## Search over biaxial strain in the (001) plane for a wanted maximum zone-centre phonon frequency without LO shift of Ba2ZrSnO6 (P4/mmm)

The question addressed is which biaxial strain in the (001) plane gives Ba2ZrSnO6 (P4/mmm) a maximum zone-centre phonon frequency without LO shift of 695.57 cm⁻¹ to within 1.00 cm⁻¹. The answer comes from a series of PET-OMat-S+D3(BJ) calculations in UPET. Runs are possible only at the following settings: -0.5, 0, +0.5 and +1 %.

At 0 %, the starting point, the result is 691.45 cm⁻¹. Because the result is too low and one run cannot tell which way to go, -0.5 % is tried as a second setting, giving 684.57 cm⁻¹.

The linear estimate from the last two runs is about +0.30 %. Taking the nearest available setting, +0.5 %, the calculation gives 697.85 cm⁻¹. No available setting meets the tolerance. The target of 695.57 cm⁻¹ lies between the results of the neighbouring settings 0 % and +0.5 %, but both miss it by too much. Of the two, +0.5 % comes closest with 697.85 cm⁻¹, and linear interpolation places the target at roughly +0.32 %.